Which of 10 crystals that contain aluminium has a minimum direct gap of 3.92 eV, within 0.10 eV? The minimum direct gap is computed one candidate at a time with revTPSS in VASP. Relaxation was done separately, with PBEsol. Candidates and their known mean atomic mass:

```
candidate          mean atomic mass (u)
Y2AlGaN4 (R3m)                     41.3
AlN (wurtzite)                     20.5
AlInO3 (R3c)                       38.0
Al2AsN (Cm)                        35.7
YAlGa2N4 (P-42m)                   38.9
HfAl2PbO6 (I-42m)                  53.6
AlGaO3 (R32)                       28.9
InAlSb2 (R3m)                      96.3
Sc2AlInO6 (R3)                     32.8
Y3AlO6 (R3)                        39.0
```

Among crystals that contain aluminium, those with a higher mean atomic mass have mostly had a smaller minimum direct gap in earlier results. That guides which candidate to try. I started with Y2AlGaN4. Its minimum direct gap comes out as 1.11 eV. Fell short. Next, AlN, whose mean atomic mass is lower at 20.5 u, gives 4.14 eV. A linear estimate from the last two points gives a mean atomic mass of about 22.0 u. AlGaO3 (28.9 u) is nearest and gives 4.27 eV. The result of AlGaO3 moved away from the target, so the mean atomic mass is only part of the picture. Since the value is too high, the next candidate is Sc2AlInO6, whose mean atomic mass is higher (32.8 u). Result: 3.95 eV. This crystal fits, so the search stops.